### Tuning the volume per atom of Si2GeSn3N8 (Pm) by biaxial strain in the (001) plane

Target: a volume per atom of 13.700 Å³ for Si2GeSn3N8 (Pm), within 0.040 Å³. Setting varied: biaxial strain in the (001) plane. Method: MACE-MPA-0 in MACE 0.3.16. The data set covers -2.4, -1.2, 0, +1.2 and +2.4 % and no other settings.

We start at 0 %. This gives 13.821 Å³. The value so far is too high. Since stretching a crystal usually gives it more volume, the next run uses -1.2 %. It gives 13.611 Å³. The results for -1.2 % and 0 % lie on either side of 13.700 Å³. No setting lies between them. Neither result is within the tolerance. The best one is -1.2 %, which gives 13.611 Å³. A straight line gives about -0.7 % for the target.